**A search among crystals of three elements for a given mean nearest-neighbour distance**

This page tracks a search through 11 crystals of three elements for a mean nearest-neighbour distance of 2.090 Å within 0.030 Å, with each candidate calculated separately in UPET 0.3.1 at the PET-MAD-S 1.6+D3(BJ) level.

We already have the mean atomic mass for all candidates, and it is listed here.

| candidate | structure | mean atomic mass (u) |
|---|---|---|
| Al2AsP | P3m1 | 40.0 |
| Hg2SeS | P-4m2 | 128.1 |
| Hf5Se8S2 | P3m1 | 105.9 |
| SbSI | Pnma | 93.6 |
| CaCl2O4 | Ccce | 25.0 |
| AuAsF4 | Cmmm | 58.0 |
| SrTiO3 | P4mm | 36.7 |
| YSc5N6 | P2/m | 33.1 |
| Ga2In3Sb5 | Cm | 109.3 |
| MgZnF4 | I4_1md | 27.6 |
| ZrSiS | P4/nmm | 50.5 |

Among crystals of three elements, a higher mean atomic mass has mostly gone together with a larger mean nearest-neighbour distance in earlier results. We use this to choose the next candidate.

Starting with SbSI, the mean nearest-neighbour distance is 2.689 Å.

The target lies below this value. The next crystal should have a lower mean atomic mass, and MgZnF4, at 27.6 u, is chosen. Its result is 1.987 Å.

Fitting a straight line through the two most recent results gives a mean atomic mass of about 37.3 u, and the nearest remaining candidate, SrTiO3 at 36.7 u, yields 2.092 Å.

This is the crystal we were looking for, so the search ends here, after three runs.